For CrAgO2 (C2/m), the biaxial strain in the (100) plane is sought at which the volume per atom comes to 11.47 Å³, with a tolerance of 0.02 Å³. Each run is a PBEsol calculation in VASP. Calculations are available only at -3, -2, -1 and 0 %.

A first calculation at -2 % yields 11.30 Å³. So far the value is too low. It is known that stretching a crystal usually gives it more volume. The next run accordingly used 0 % and obtained 11.52 Å³.

Because the target lies between the values at -2 % and 0 %, the search continues at -1 %, where the result is 11.41 Å³. Between -1 % and 0 % no further setting is available, and neither of their results lies within the tolerance of the target value. The target, 11.47 Å³, would be reached at about -0.5 % on a straight line between them. The closest result is that of 0 %, 11.52 Å³.